The question is which of 15 crystals of the NiAs type has a shear modulus of 159 GPa, to within 8 GPa. Candidates are calculated one after the other with r2SCAN in VASP.

The mean nearest-neighbour distance of every candidate is known from earlier calculations. The following table collects these values.

| candidate | mean nearest-neighbour distance (Å) |
|---|---|
| PdGe | 2.5656 |
| MgS | 2.6010 |
| PdSi | 2.5030 |
| AuPb | 2.9120 |
| NbP | 2.5466 |
| SiGe | 2.6169 |
| HfSe | 2.7215 |
| SnTe | 3.2125 |
| NbSe | 2.6411 |
| MgTe | 2.9722 |
| InAu | 2.8302 |
| MoP | 2.4575 |
| VN | 2.0487 |
| AlN | 2.0327 |
| TiAs | 2.6039 |

Among crystals of the NiAs type, a larger mean nearest-neighbour distance mostly goes with a smaller value of the shear modulus, according to earlier results. The search uses this relation. The first candidate is HfSe. Its shear modulus comes out as 88 GPa. The result is below the target. Moving to a smaller mean nearest-neighbour distance leads to MoP, whose mean nearest-neighbour distance is 2.4575 Å. The calculation gives 158 GPa. It meets the target of 159 GPa within the tolerance. The search ends after two runs.